Screening of crystals that contain aluminium for a target value of formation energy

A crystal with a formation energy of -0.2970 eV/atom, within a tolerance of 0.0300 eV/atom, is sought among 14 crystals that contain aluminium. Calculations are performed one crystal at a time, with PBE+D3(BJ) in CP2K. Values of mean nearest-neighbour distance from earlier calculations are given for all candidates in the following table.

```
candidate          mean nearest-neighbour distance (Å)
LaAlTe3 (I-4m2)                                 2.8445
Al4SbAs2P (Cm)                                  2.4336
AlGaCO (Pm)                                     1.9230
AlGaO3 (R-3)                                    1.8905
Al3GaC2O2 (Pm)                                  1.9191
AlGa2AsN2 (I-4m2)                               2.0493
GaAlP2 (R3m)                                    2.3597
AlGaAsN (Pmm2)                                  2.1019
Ga3AlN4 (Pm)                                    1.9298
AlB5PN5 (Cm)                                    1.5206
AlB7P8 (Imm2)                                   1.8801
AlGa2N3 (P6_3mc)                                1.9245
Al3As2P (I-4m2)                                 2.4165
Al4SbAs3 (Pmm2)                                 2.4835
```

The choice of candidates is guided by earlier results for crystals that contain aluminium, in which a larger mean nearest-neighbour distance mostly goes with a higher formation energy.

Starting with AlGa2AsN2, a value of -0.5199 eV/atom was obtained. As the last result is too low, AlGaAsN, with a larger mean nearest-neighbour distance (2.1019 Å), was calculated next and gave -0.3792 eV/atom. Being below the target, the result points to a larger mean nearest-neighbour distance. For GaAlP2 (mean nearest-neighbour distance 2.3597 Å), the calculation gave -0.5249 eV/atom. Against the expected trend, GaAlP2 moved the value further from the target. Factors other than the mean nearest-neighbour distance therefore play a part, and the search goes on. To bring the value up, the next pick had a larger mean nearest-neighbour distance. It was Al4SbAs3, whose mean nearest-neighbour distance was 2.4835 Å, and the result was -0.3156 eV/atom. The value falls within the tolerance, so the search was stopped at this crystal.